The band gap of crystals that contain indium and selection of a candidate with the target value

Which of 10 crystals that contain indium has a band gap of 0.963 eV, within 0.050 eV, was determined by calculating the band gap of the candidates one by one with PBEsol in Quantum ESPRESSO.

The candidates are listed below together with their known mean atomic mass.

```
candidate,structure,mean atomic mass (u)
Ga4InSb2P3,Cm,73.0
YGa2InN4,Pmmm,49.9
Rb2InAgCl6,Fm-3m,60.6
InBAs2,P-4m2,68.9
AlInCO,P3m1,42.5
NbVIn2O8,P2,41.8
Zr2InTlO6,Amm2,59.8
Al2Ga2InP5,Pm,46.3
In4SbAsN2,Pmm2,85.5
In5As3P2,Imm2,86.1
```

Earlier results for crystals that contain indium show that those with a higher mean atomic mass mostly have a smaller band gap. This trend was used to guide the choice of candidates.

Initially, Ga4InSb2P3 was calculated, and its band gap was found to be 0.310 eV. The value being below the target, the next candidate was Rb2InAgCl6, which has a lower mean atomic mass (60.6 u). It gave 0.771 eV. According to a linear estimate, the target corresponded to a mean atomic mass of about 55.4 u. The next candidate was Zr2InTlO6 (59.8 u), which gave 0.933 eV. Since this result lies within the tolerance, the search was concluded with this crystal.